Which of 11 crystals of the Cu3Au type has a Fermi velocity of 6.6 ×10⁵ m/s, within 0.4 ×10⁵ m/s? I calculate the Fermi velocity one candidate at a time with LDA in SIESTA 5.4.2.

Known volumes per atom from earlier calculations, one per candidate:

| candidate | volume per atom (Å³) |
|---|---|
| Zn3Sb | 16.9 |
| VZn3 | 12.7 |
| Mg3In | 21.4 |
| TaIr3 | 14.3 |
| Mg3Sn | 21.4 |
| Au3Pt | 16.2 |
| InCd3 | 20.9 |
| CdAu3 | 16.9 |
| HgPt3 | 15.7 |
| Al3Au | 15.8 |
| Ru3Ge | 13.5 |

I rely on a trend from earlier results for crystals of the Cu3Au type: those whose volume per atom is larger mostly have a Fermi velocity that is higher.

1. The first candidate is CdAu3, and its Fermi velocity comes out as 12.2 ×10⁵ m/s.
2. Too high. I pick VZn3, with a smaller volume per atom of 12.7 Å³, and get 3.9 ×10⁵ m/s.
3. Fitting a straight line to the last two results gives a volume per atom of about 14.1 Å³. The nearest candidate left is TaIr3, at 14.3 Å³, which gives 6.3 ×10⁵ m/s.

This crystal meets the target, which ends the search after three runs.